Shear strain between [11-20] and [1-100] as a means of setting the band gap of La2O3 (P-3m1)

For La2O3 (P-3m1), we seek the shear strain between [11-20] and [1-100] that yields a band gap of 4.25 eV to within 0.01 eV, by means of r2SCAN calculations in VASP. Runs are available exclusively at 0, +1.8, +3.6 and +5.4 %, and no intermediate settings were examined.

The first calculation, at +5.4 %, gives 4.15 eV. The starting setting lay at the end of the available range and produced a value that was too low. Only settings on one side are thus admissible, and +1.8 %, tested next, gives 4.22 eV.

The last two runs, joined by a straight line, indicate a setting of about +0.3 %. The nearest available choice is 0 %, returning 4.24 eV. This value meets the target within the tolerance, and no further calculations are required.